Finding a suitable maximum zone-centre phonon frequency without LO shift among crystals that contain cadmium

Here the question is which of 10 crystals that contain cadmium reaches a maximum zone-centre phonon frequency without LO shift of 377.49 cm⁻¹, within 9.00 cm⁻¹. The candidates are calculated with Stillinger-Weber in LAMMPS 22 Jul 2025, one at a time.

For each candidate, the bulk modulus is known from earlier calculations:

```
candidate	structure	bulk modulus (GPa)
ZnCd3Se4	P2_1	57.15
CdZnS2	R3m	79.17
Cd2SeS	R3m	57.22
Cd3Hg2Te5	R3m	42.48
ZnCdTe2	P3m1	48.47
HgCdSe2	Cm	52.59
ZnCd4Se2S3	Imm2	61.73
Cd8Te7Se	Pmm2	43.84
ZnCdSe2	R3m	60.25
Zn3Cd4S7	Imm2	69.98
```

In earlier results for crystals that contain cadmium, the bulk modulus and the maximum zone-centre phonon frequency without LO shift have mostly risen together, so that a higher bulk modulus usually means a higher maximum zone-centre phonon frequency without LO shift. We follow this pattern when choosing the next candidate.

Our first choice is HgCdSe2, and its maximum zone-centre phonon frequency without LO shift turns out to be 245.94 cm⁻¹. As the value falls short of the target, a crystal with a higher bulk modulus is chosen next. This is Zn3Cd4S7, at 69.98 GPa, and the result is 456.48 cm⁻¹. Joining the last two results with a straight line points to a bulk modulus near 63.46 GPa. The closest remaining candidate is ZnCd4Se2S3, at 61.73 GPa, which yields 423.69 cm⁻¹. Too high. ZnCd3Se4, with a lower bulk modulus of 57.15 GPa, comes next. It yields 310.06 cm⁻¹. A straight line through the last two results puts the target at a bulk modulus of about 59.87 GPa. Of the remaining candidates, ZnCdSe2 comes nearest, with 60.25 GPa, and gives 317.90 cm⁻¹. After five runs, it is worth taking stock. The rule behind the search, together with the values computed so far, places the wanted bulk modulus between 60.25 GPa and 61.73 GPa. None of the candidates left to try has a value in that interval, so the search stops at this point. Of the crystals computed, ZnCd4Se2S3 came closest, at 423.69 cm⁻¹.